## A target lattice parameter c for MgSiO3 (Cmcm) and the pressure that yields it

At which pressure does the lattice parameter c of MgSiO3 (Cmcm) reach 6.60 Å, within 0.01 Å? We answer this with calculations using HSE06 in VASP. The calculations can be done only at 0, 1.5, 3 and 4.5 GPa.

We begin with 0 GPa. This gives 6.64 Å. The result so far is too high. We know that pressure usually shortens the lattice parameters. So the next run uses 1.5 GPa. It gives 6.63 Å. The step went in the right direction. It was not large enough. At 4.5 GPa we get 6.60 Å. The tolerance is met. The search took three runs in total.